## How share of W replaced by Mo controls the band gap of WO3 (P6/mmm)

We look for the share of W replaced by Mo that gives WO3 (P6/mmm) a band gap of 0.55 eV, to within 0.04 eV. Each run is an r2SCAN+rVV10 calculation in the unnamed code. The choice of settings is fixed. Calculations can be done at 0, 33.3, 66.7 and 100 %, and at no other values.

The first run, at 100 %, gives 0.22 eV. The first run used the setting at one end of the range. Its result was too low. Only settings on one side remain, so 66.7 % comes next. It gives 0.26 eV. The change helped, but the target is not reached yet. Next is 33.3 %, further along. It gives 0.56 eV. The result matches 0.55 eV within the tolerance. We stop here. Interpolating between the runs, the value would be exactly 0.55 eV near 34.4 %.